## Tuning the volume per atom of ScAlP2 (P3m1) by pressure

I want to know at what pressure the volume per atom of ScAlP2 (P3m1) comes to 22.95 Å³, within 0.06 Å³, and I determine this from r2SCAN calculations run in GPAW 26.7.0. Only the following settings can be run: 0, 1, 2 and 4 GPa.

The first run, at 2 GPa, gives 22.70 Å³. The value so far is too low. Since pressure lowers the volume per atom, I moved to 1 GPa, which gave 22.98 Å³. This value is acceptable, and I stopped the search.